# Finding the strain along [010] under uniaxial stress at which Si5GeN8 (Pm) reaches a target effective hole mass

Target: an effective hole mass of 1.022 mₑ for Si5GeN8 (Pm), within 0.007 mₑ. Setting to vary: strain along [010] under uniaxial stress. Each value is calculated with PBEsol in VASP 6.6.1. Only -1.2, 0, +1.2 and +2.4 % can be used as settings.

First run: 0 %. Result: 1.066 mₑ. Too high. With one point the direction is unclear. A second run at +1.2 % gives 1.034 mₑ. The value moved the right way. It is still short of the target. At +2.4 %, further on, it is 1.017 mₑ. The tolerance is met, and no further run is needed. Interpolated between runs: 1.022 mₑ at about +2.05 %.